Nb2W3 (Fmmm): matching a target in-plane stress by varying the biaxial strain in the (001) plane

The task was to set the biaxial strain in the (001) plane so that Nb2W3 (Fmmm) had an in-plane stress of -14.83 GPa, within 1.00 GPa. Calculations with AM05 in SIESTA 5.4.2 answered it. Runs were possible only at -3, -1.5, +1.5 and +3 %.

A first run at +1.5 % came out at 5.53 GPa. We had a value that was too high. The physics was clear: more stretching needs more tensile stress. So -3 % came next. Its result was -14.66 GPa. That met the tolerance. The search was over after two runs.